Adjusting biaxial strain in the (001) plane to bring CoSi2 (fluorite) to a target density

Question: at which biaxial strain in the (001) plane does the density of CoSi2 (fluorite) reach 5.07 g/cm³, within 0.01 g/cm³? I answer it with PBE calculations in VASP. The settings available to me are -3, -1.5, 0, +1.5 and +3 %, and no others.

Run 1, at 0 %, gives 4.97 g/cm³. The value so far is too low. Since stretching a crystal usually lowers its density, I moved to −1.5 %, which gives 5.02 g/cm³. A straight line through the last two runs reaches the target at about −3.0 %. The nearest available setting is −3 %, which gives 5.07 g/cm³. Done: −3 % gives 5.07 g/cm³, close enough to 5.07 g/cm³. Total: three runs.